Searching among crystals of space group P-42m for a crystal with a chosen minimum direct gap

This workflow searches 10 crystals of space group P-42m for one whose minimum direct gap equals 2.4 eV to within 0.1 eV, calculating candidates one after another with PBE in SIESTA. As a starting point, the workflow draws on earlier calculations of the mean nearest-neighbour distance, listed here for every candidate.

```
candidate	mean nearest-neighbour distance (Å)
MgZn2CdO4	2.04
CaMgZn2O4	2.04
ScGaB2N4	1.75
Y2ScGaN4	2.12
ScGaIn2N4	2.07
Al2GaInN4	1.97
YAl2GaN4	1.99
MgZn2SnO4	2.07
ScAl2GaN4	1.96
MgZn2GeO4	2.04
```

Since, among crystals of space group P-42m, the minimum direct gap has mostly been smaller where the mean nearest-neighbour distance is larger, the workflow takes this into account when choosing the next candidate.

For Y2ScGaN4, the first crystal calculated, the minimum direct gap is 0.5 eV.

With the last result too low, ScAl2GaN4 is chosen next for its smaller mean nearest-neighbour distance of 1.96 Å. Its calculation gives 3.2 eV.

Following a straight line through the previous two results, the target should lie at a mean nearest-neighbour distance near 2.01 Å. Of the crystals not yet calculated, YAl2GaN4 (1.99 Å) is closest, giving 2.4 eV.

This crystal is therefore the one the search was looking for, and the search ends after three runs.